# Setting the density of Cd4Te3Se (P3m1): a search over biaxial strain in the (0001) plane

Search over biaxial strain in the (0001) plane for Cd4Te3Se (P3m1). Goal: density 5.86 g/cm³ ± 0.01 g/cm³. Each run uses PBEsol in VASP 6.6.1. Runs are available only at -2, -1, 0, +1 and +2 %.

At +1 % the result is 5.72 g/cm³.
The result so far is too low, and stretching a crystal usually lowers its density. This points to −1 %, which gives 5.86 g/cm³.
This is within tolerance. The search ends.